A search of crystals that contain cadmium for a given transverse speed of sound

The task is to find, among 14 crystals that contain cadmium, one with a transverse speed of sound of 2.667 km/s, within 0.040 km/s. Candidates are calculated one by one with PET-OMat-S in UPET.

The volume per atom of every candidate has been calculated before. These values appear in the table.

| candidate | structure | volume per atom (Å³) |
|---|---|---|
| CdCu2SiS4 | Aem2 | 20.014 |
| CrCdSe2 | R3m | 27.016 |
| Cd5SeS4 | Cm | 26.858 |
| MgCdF4 | Cmmm | 13.714 |
| MgZnCd2Te4 | Amm2 | 34.117 |
| Mg3Zn3Cd2Te8 | Cmm2 | 33.028 |
| Zn6Cd2TeSeS6 | Pm | 23.214 |
| CdHgTeS | R3m | 31.462 |
| ScCd2 | I4_1/amd | 22.010 |
| Zn2CdHg3Te3S3 | Cm | 29.251 |
| Mg3ZnCd4Te5Se3 | Pm | 32.073 |
| Zn2CdHgTe4 | I-4 | 32.855 |
| Cd3SnS4 | Cmmm | 21.834 |
| Cs4CdPb3Br12 | Im-3m | 41.291 |

Among crystals that contain cadmium, those with a larger volume per atom mostly have a lower transverse speed of sound. We use this trend to choose the next candidate.

The search begins with CdCu2SiS4. The result is 2.359 km/s. Too low. Next comes MgCdF4, whose volume per atom is smaller at 13.714 Å³. Its result is 2.651 km/s. This crystal meets the target. No further candidates are needed.